This part records a search among 10 crystals of four elements for an effective hole mass of 0.99 mₑ, within 0.04 mₑ. Each candidate was calculated on its own with PBE in VASP 6.6.1.

The table below lists the band gap of each candidate, taken from earlier calculations.

| candidate | structure | band gap (eV) |
|---|---|---|
| Al6SbAs2P3 | Pm | 0.7 |
| TiZnCS | R3m | 0.5 |
| Sc3Ga2InN6 | C2 | 1.7 |
| Sc3AlGa4S12 | R3 | 1.3 |
| CsRb3H2Br2 | I4/mmm | 2.8 |
| La2YGaO6 | R-3 | 4.3 |
| Zn5SnSe3S3 | P3m1 | 0.6 |
| Na4VSbAs4 | I222 | 0.9 |
| TaAu3Se3S | R3m | 0.4 |
| LaLu2BiO6 | Pm | 3.1 |

For crystals of four elements, the earlier data suggest a pattern: the band gap and the effective hole mass mostly rise together. So when I needed a larger effective hole mass, I looked at candidates with a larger band gap.

I started with TaAu3Se3S, whose effective hole mass came out as 0.46 mₑ.

The result was below the target, so the next run was Sc3Ga2InN6, with its larger band gap of 1.7 eV. It gave 0.47 mₑ.

Since the result was too low, the next candidate needed a larger band gap. I chose LaLu2BiO6, with 3.1 eV, and got 1.78 mₑ.

Too high. I picked CsRb3H2Br2 next, with a smaller band gap of 2.8 eV, and obtained 1.56 mₑ.

The search ended with no crystal found. From the rule I followed and the values collected so far, I expected the band gap of the wanted crystal to fall between 1.7 eV and 2.8 eV. No candidate left untried has a band gap in that interval. Of the crystals I did compute, Sc3Ga2InN6 came closest, with 0.47 mₑ.